For TiB2 (P6/mmm), the share of Ti replaced by Hf giving a Young's modulus of 555.6 GPa within 4.0 GPa is located with PET-OMAD-S calculations in UPET 0.3.1. Calculations are available only at 0, 25, 50, 75 and 100 %.

The first run, at 50 %, gives 506.4 GPa. Too low, but with one run the direction is unknown. A second run at 75 % gives 488.0 GPa.

The result moved away from the target, so the next run is at 25 % in the opposite direction. It gives 518.4 GPa. The step was in the right direction but too short. Going further, to 0 %, gives 555.1 GPa. The target of 555.6 GPa is thus met within tolerance, after four runs.